One candidate at a time, r2SCAN runs in VASP look for a crystal among 13 crystals of space group Cm that contain germanium with a minimum direct gap of 0.67 eV, within 0.10 eV. Structures come from an earlier relaxation with PBE.

Each candidate's mean atomic mass is known beforehand and listed below.

| candidate | mean atomic mass (u) |
|---|---|
| Ga2SiGeO7 | 32 |
| In2GeSnO7 | 48 |
| Ti3GeO8 | 29 |
| Hf3GeO8 | 61 |
| Si3Ge5 | 56 |
| Si7Ge3 | 41 |
| Ge2Bi2Te4S | 123 |
| HfSiGeN4 | 48 |
| GeSn3O8 | 46 |
| Al2SiGeO7 | 24 |
| In2SiGeO7 | 40 |
| GeSnSb4Se8 | 94 |
| HfSi5Ge6 | 63 |

Among crystals of space group Cm that contain germanium, those whose mean atomic mass is higher have mostly shown a smaller minimum direct gap in earlier results. The search uses this as a guide.

1. The search starts with Hf3GeO8, which gives 3.89 eV.
2. To come down, the next choice is GeSnSb4Se8, whose mean atomic mass of 94 u is higher. It gives 0.37 eV.
3. The result is too low. Next comes HfSi5Ge6, whose mean atomic mass is lower (63 u). It gives 0.70 eV.

This crystal is the one the search was looking for.